The question was at which pressure the band gap of Ba2ZrTiO6 (P4/mmm) came to 3.669 eV, within 0.010 eV. This was answered by HSE03 calculations in the unnamed plane-wave code. The calculations started from structures already relaxed with PBEsol. We could run the calculations at 0, 4, 8, 12 and 16 GPa, and at no other settings.

First run at 12 GPa: 3.724 eV. Too high. With only one point the direction was not known, so a second run followed at 16 GPa, giving 3.771 eV. Fitting a straight line to the last two runs gave about 7.3 GPa. The closest setting on hand, 8 GPa, was run next and gave 3.670 eV. That met the target within the tolerance. The search was closed after three runs.

The table below records every run, in the order in which it was carried out.

\begin{tabular}{lr}
\hline
pressure (GPa) & band gap (eV) \\
\hline
12 & 3.724 \\
16 & 3.771 \\
8 & 3.670 \\
\hline
\end{tabular}